**Finding the biaxial strain in the (0001) plane that gives GeSe (R3m) a target density**

The aim is to find the biaxial strain in the (0001) plane at which GeSe (R3m) has a density of 5.65 g/cm³ (tolerance 0.01 g/cm³). Calculations were run with PBEsol in VASP. The available settings are limited to -1, 0, +1 and +2 %.

Run 1 is at 0 % and gives 5.76 g/cm³.

The current value is too high, and stretching a crystal usually lowers its density. The search therefore continued with +2 %, which produced 5.65 g/cm³.

This meets the target within the tolerance, and the search finished after two runs.